Which of 15 molybdenum-doped crystals that contain aluminium has a change in volume per atom of -0.9 %, within 0.1 %? To answer this, the change in volume per atom is calculated with PBEsol in VASP for one candidate after another.

For each candidate, the distance to the site's neighbours has been calculated before. These values are collected in the table below.

| candidate | crystal structure | defect | mean distance to neighbours (Å) |
|---|---|---|---|
| TiNbAl6 | Cmmm | Mo-doped, cell of 32 atoms | 2.79 |
| AlP | zinc blende | Mo-doped, cell of 54 atoms | 2.35 |
| TiAl2 | I4_1/amd | Mo-doped, cell of 24 atoms | 2.81 |
| TiTaAl2 | Pmmm | Mo-doped, cell of 32 atoms | 2.81 |
| NbAlNi2 | Heusler | Mo-doped, cell of 32 atoms | 2.55 |
| VAlSe4 | I-4 | Mo-doped, cell of 30 atoms | 2.34 |
| AlInO3 | R32 | Mo-doped, cell of 40 atoms | 2.12 |
| TaAlO4 | P2/c | Mo-doped, cell of 24 atoms | 1.98 |
| VAlC2 | P3m1 | Mo-doped, cell of 32 atoms | 2.03 |
| TiNbAlC | P-3m1 | Mo-doped, cell of 32 atoms | 2.10 |
| TaAl3 | I4/mmm | Mo-doped, cell of 36 atoms | 2.80 |
| Al2Fe6C | P4/mmm | Mo-doped, cell of 36 atoms | 2.01 |
| HfAl3 | I4/mmm | Mo-doped, cell of 32 atoms | 2.83 |
| CrAlCo2 | Heusler | Mo-doped, cell of 32 atoms | 2.46 |
| LaAlO3 | R-3c | Mo-doped, cell of 40 atoms | 2.04 |

The selection is guided by a trend seen in earlier results for molybdenum-doped crystals that contain aluminium: a larger distance to the site's neighbours mostly comes with a smaller change in volume per atom. A first calculation for Mo-doped Al2Fe6C gives a change in volume per atom of 1.4 %. The result is above the target. We therefore move to a crystal with a larger distance to the site's neighbours, namely Mo-doped TiNbAl6 (2.79 Å), which gives -0.9 %. Mo-doped TiNbAl6 meets the target with -0.9 %, after two runs.